At what biaxial strain in the (11-20) plane does the mean nearest-neighbour distance of Li7NbO6 (R3) come to 1.9104 Å, within 0.0010 Å? This is answered by calculations with LDA, carried out in SIESTA 5.4.2. Calculations exist at -1, 0, +1 and +2 %. Settings in between were not run.

The search starts at 0 %, where the result is 1.8991 Å. So far the value is too low. It is known that stretching a crystal usually moves its atoms apart. This points to +1 % as the next setting, and the run there gives 1.9061 Å. A linear estimate from the last two runs gives about +1.6 %. The next run is therefore at +2 %, the nearest available setting, and the result is 1.9100 Å. Since this falls within the tolerance, the search is complete.